Out of 9 films with (10-10) faces, which one has an electron affinity of 0.694 eV, within 0.100 eV? We calculate electron affinity one candidate at a time with r2SCAN in the unnamed plane-wave code. Here is the band gap of each candidate, from earlier calculations:

| candidate | crystal structure | film | band gap (eV) |
|---|---|---|---|
| CdSe(10-10) | wurtzite | 11.4 Å | 1.57 |
| Al3In3SbAs3P2(10-10) | P31m | 6.2 Å | 1.21 |
| MgZnO2(10-10) | R-3m | 3.5 Å | 1.97 |
| CsCaBr3(10-10) | P6_3/mmc | 20.0 Å | 4.88 |
| H4NF(10-10) | P6_3mc | 7.5 Å | 6.41 |
| Zn2CdSe3(10-10) | P6_3mc | 3.5 Å | 2.36 |
| CdO(10-10) | wurtzite | 15.7 Å | 0.41 |
| MgZnSe2(10-10) | R-3m | 5.5 Å | 1.31 |
| GaAs(10-10) | wurtzite | 10.5 Å | 1.36 |

In films with (10-10) faces, the trend from earlier results is that the electron affinity is mostly smaller where the band gap is larger. We'll let that guide the choice. We start with CdO(10-10), and its electron affinity comes out at 5.258 eV. The value being too high, the search turns to H4NF(10-10), which has a larger band gap (6.41 eV). Its calculated value is 0.662 eV. So this is the crystal we were looking for.